# Finding the pressure that gives MgO (P6_3/mmc) a chosen maximum zone-centre phonon frequency without LO shift

We ask at which pressure the maximum zone-centre phonon frequency without LO shift of MgO (P6_3/mmc) reaches 701.0 cm⁻¹ within 4.0 cm⁻¹, and answer this with rigid-ion Morse calculations in LAMMPS. We compute this quantity only at 0, 4, 8, 12 and 16 GPa.

The first run, at 12 GPa, gives 679.5 cm⁻¹. A second run at 8 GPa gives 659.0 cm⁻¹. It is needed because the first value is too low and one run does not show which way to move. From a linear estimate, the target lies at about 16.2 GPa. The nearest setting we can use is 16 GPa, and it yields 699.2 cm⁻¹. This run satisfies the tolerance and completes the search.

The following table collects every run in the order we carried it out.

| pressure (GPa) | max. phonon at Γ, no LO shift (cm⁻¹) |
|---|---|
| 12 | 679.5 |
| 8 | 659.0 |
| 16 | 699.2 |